The question was which of these 10 crystals of three elements has a maximum zone-centre phonon frequency without LO shift of 470.59 cm⁻¹, give or take 10.00 cm⁻¹. I ran the candidates one by one with PBE in Quantum ESPRESSO.

Earlier calculations give the mean nearest-neighbour distance for each candidate:

```
candidate	structure	mean nearest-neighbour distance (Å)
MgZnO2	Pmn2_1	1.97
Cs2IBr	R-3m	3.77
LiInTe2	P-4m2	2.78
PdPtSi	half-Heusler	2.48
PbSnS2	R-3m	2.95
Al5As3P2	R3m	2.42
GaInSb2	P-4m2	2.75
Cs2PtCl6	Fm-3m	2.66
Mg2ZnO3	Immm	2.12
ZrIrSi3	I4mm	2.45
```

The choice follows a trend seen for crystals of three elements: where the mean nearest-neighbour distance is larger, the maximum zone-centre phonon frequency without LO shift is mostly lower.

LiInTe2 came first, with a result of 316.22 cm⁻¹.

Too low. Next was Mg2ZnO3, with a smaller mean nearest-neighbour distance of 2.12 Å. The result was 474.04 cm⁻¹.

That matches 470.59 cm⁻¹ within the tolerance. This is the one. It took two runs.